The task is to find, among 12 crystals of three elements, one with a shear modulus of 116.7 GPa, to within 5.0 GPa. Each candidate is calculated separately with PBEsol in VASP 6.6.1.

The table below lists the volume per atom of each candidate, taken from earlier calculations.

| candidate | structure | volume per atom (Å³) |
|---|---|---|
| PdW2B2 | Immm | 11.2 |
| Sc5AlN6 | P-3m1 | 10.7 |
| GaBiO3 | cubic perovskite | 11.4 |
| Sn4S7O | R3m | 22.0 |
| La3AlP | Pm-3m | 33.4 |
| SnPb3S4 | Cmmm | 25.2 |
| SrPb3S4 | Pm-3m | 25.9 |
| Na3BiSe4 | I-43m | 25.7 |
| TiInCu2 | Heusler | 14.6 |
| ZrHf2B6 | R-3m | 9.9 |
| Be4TeSe3 | P-43m | 18.2 |
| Al3RhIr2 | P4/mmm | 13.3 |

Earlier data on crystals of three elements show a tendency that helps here. Those with a larger volume per atom mostly have a lower shear modulus, and the next candidate is chosen accordingly.

First calculated is TiInCu2, and the result is 52.1 GPa. That is too low, so the next candidate has a smaller volume per atom: ZrHf2B6, with 9.9 Å³. It gives 249.3 GPa. The last two points, on a straight line, reach the target at a volume per atom near 13.1 Å³. The nearest candidate still untried is Al3RhIr2 (13.3 Å³), which gives 118.6 GPa. This crystal meets the target of 116.7 GPa, and the search stops after three runs.